We have 14 crystals that contain titanium and want the one whose volume per atom is 15.52 Å³, within 0.30 Å³. Each candidate gets its own PBEsol+D3(BJ)+ATM calculation in GPAW, one after another.

The table below gives the mean atomic mass, which we already have for each candidate.

| candidate | structure | mean atomic mass (u) |
|---|---|---|
| TiNi | CsCl type | 53.28 |
| TiB2 | P6/mmm | 23.16 |
| TiAl3 | Cu3Au type | 32.20 |
| TiC | rock salt | 29.94 |
| TiAl | CsCl type | 37.42 |
| TiAu | P4/nmm | 122.42 |
| TiCo | CsCl type | 53.40 |
| TiW | Cmmm | 115.85 |
| TiPd | CsCl type | 77.14 |
| Ti3Sn | Fm-3m | 65.58 |
| TiTe2 | CdI2 type | 101.02 |
| Ti3Ta | Fm-3m | 81.14 |
| TiAu | CsCl type | 122.42 |
| Ti3Al | P-6m2 | 42.65 |

We lean on earlier results for crystals that contain titanium here, which show that those with a higher mean atomic mass mostly also have a larger volume per atom.

We start with TiNi, and its volume per atom comes out as 12.77 Å³. Since that is too low, TiPd, with a higher mean atomic mass of 77.14 u, is next. Result: 14.97 Å³. Drawing a straight line through the last two points, the target should sit near a mean atomic mass of 83.10 u. The closest remaining candidate is Ti3Ta, at 81.14 u, which gives 16.07 Å³. If you put the results up on the board next to the rule that guided the search, they say the mean atomic mass of the crystal we are looking for ought to lie between 77.14 u and 81.14 u. When we check the candidates we have not tried yet, though, none of them lands in that range. The nearest result was 14.97 Å³, which came from TiPd.